My goal was to find, among 10 crystals that contain sulfur, one whose maximum lasting d-shell moment comes to 0.221 μB within 0.010 μB. I ran PBEsol+DMFT calculations in w2dynamics 1.1.5 on the bands of Quantum ESPRESSO 7.5 for one candidate at a time. I should mention that the geometries were relaxed beforehand with r2SCAN+D3(BJ). DMFT describes the paramagnet at 600 K.

The table below lists the maximum instantaneous d-shell moment of each candidate, which I took from earlier calculations.

\begin{tabular}{lr}
\hline
candidate & max. instantaneous moment of a d shell (μB) \\
\hline
Zr3TiSe4S4 (Cm) & 1.4 \\
NbSnS4 (P2/m) & 1.7 \\
Zr2TiVS8 (P-3m1) & 1.9 \\
TaNbS4 (P-6m2) & 1.7 \\
WMo3Se4S4 (Cm) & 1.7 \\
TiS3 (P2\_1/m) & 1.5 \\
NbW2MoS8 (Pmm2) & 1.7 \\
VSb2S6 (R3) & 1.9 \\
Nb2WS6 (P-6m2) & 1.7 \\
TiWS4 (Cm) & 1.5 \\
\hline
\end{tabular}

The choice was guided by earlier results on crystals that contain sulfur: those with a larger maximum instantaneous d-shell moment mostly also have a larger maximum lasting d-shell moment.

For Zr3TiSe4S4, my first calculation, I got 0.044 μB. Too low. Next I took TiS3, whose maximum instantaneous d-shell moment is larger (1.5 μB), and got 0.019 μB. The result for TiS3 moved away from the target, against the rule of thumb, so the maximum instantaneous d-shell moment clearly isn't all that counts. I carried on with the search. As the last result was too low, the search moved to a larger maximum instantaneous d-shell moment and took NbSnS4 (1.7 μB), giving 0.226 μB. That makes this the crystal I was after, matching 0.221 μB closely enough.